**Screening of crystals that contain molybdenum by density**

The aim was to find which of 9 crystals that contain molybdenum had a density of 8.0 g/cm³, within 0.1 g/cm³. The density was calculated with AM05 in VASP 6.6.1 for one candidate at a time.

The mean atomic mass of each candidate was already known and is listed in the following table.

```
candidate     structure  mean atomic mass (u)
TaWMo2Si8         I-4m2                    65
W2Mo4Si3             C2                    93
MoC           rock salt                    54
NbWMo2Si4Ge4         P1                    73
NbWMo2Si8         I-4m2                    58
Nb2Mo2Si5Ge3       Amm2                    61
ZrMoCN              R3m                    53
VWMo2Si8          I-4m2                    54
W5Mo3               R32                   151
```

For crystals that contain molybdenum, previous results indicated that the mean atomic mass and the density mostly rose together, those with a higher mean atomic mass having a higher density. This informed the selection.

The first calculation, for NbWMo2Si8, yielded 7.1 g/cm³. The value lay below the target, so the search moved to a higher mean atomic mass. For TaWMo2Si8, with 65 u, the calculation gave 8.0 g/cm³. The value agreed with the target of 8.0 g/cm³, so this crystal was taken as the one sought.